Biaxial strain in the (100) plane needed for a given volume per atom in HfWO4 (Pc)

The volume per atom of HfWO4 (Pc) is to be brought to 11.52 Å³, within 0.02 Å³, by varying the biaxial strain in the (100) plane. Each run is a PBE calculation in VASP. Runs are possible only at the following settings: -2.25, -1.5, -0.75 and 0 %.

Starting at 0 %, the result is 11.69 Å³. The result so far is too high. As stretching a crystal usually gives it more volume, the search moves to -1.5 %, which yields 11.49 Å³.

The runs at -1.5 % and 0 % bracket the target. A run at -0.75 %, between them, gives 11.57 Å³. The search ends without a match. Between -1.5 % and -0.75 % the result passes through 11.52 Å³, but neither run falls within the tolerance. -1.5 % comes closest with 11.49 Å³, and a straight line between the two results suggests about -1.22 %.